At which biaxial strain in the (0001) plane does the volume per atom of Al5GaIn2N8 (P3m1) reach 11.759 Å³, within 0.030 Å³? Calculations with PET-MAD-S 1.6 in UPET answer this. Runs could be performed at -1.6, -0.8, 0, +0.8 and +1.6 % and at no other settings.

Starting at +1.6 %, the value obtained is 12.033 Å³.

The value so far was too high. Since stretching a crystal usually gives it more volume, the next run moved to 0 %, which gave 11.767 Å³.

The result falls within the tolerance, which concluded the search.